This search goes through 11 crystals that contain lithium to find one with a maximum zone-centre phonon frequency without LO shift of 543 cm⁻¹, within 40 cm⁻¹. The maximum zone-centre phonon frequency without LO shift is calculated with PET-OMat-S in UPET 0.3.1, one candidate at a time. Earlier calculations give the volume per atom of each candidate, listed in the table below.

\begin{tabular}{lrr}
\hline
candidate & structure & volume per atom (Å³) \\
\hline
Li2InTl & F-43m & 22.1 \\
LiMgPtSn & F-43m & 17.0 \\
LiZr4AlC2 & P-6m2 & 18.1 \\
LiFeC2O6 & R32 & 10.1 \\
LiGaS2 & I-42d & 20.5 \\
Li2VZnO4 & P-6m2 & 10.7 \\
Li6SeC & P-6m2 & 13.4 \\
Li2PtP2O7 & Imma & 13.0 \\
Li2TiCoAs2 & P-4m2 & 16.0 \\
Li2LuInI6 & Fm-3m & 49.0 \\
NaLiAu2Ge2 & Imm2 & 19.6 \\
\hline
\end{tabular}

For crystals that contain lithium, earlier results show a common pattern: when the volume per atom is larger, the maximum zone-centre phonon frequency without LO shift is mostly lower. Let's use that to pick candidates. We begin with Li2InTl. Its calculated maximum zone-centre phonon frequency without LO shift is 220 cm⁻¹. That falls short, so the next candidate is Li6SeC, with a smaller volume per atom of 13.4 Å³. Its result is 560 cm⁻¹. That value is close enough to the target of 543 cm⁻¹, and this crystal is the one the search was after. It took two runs.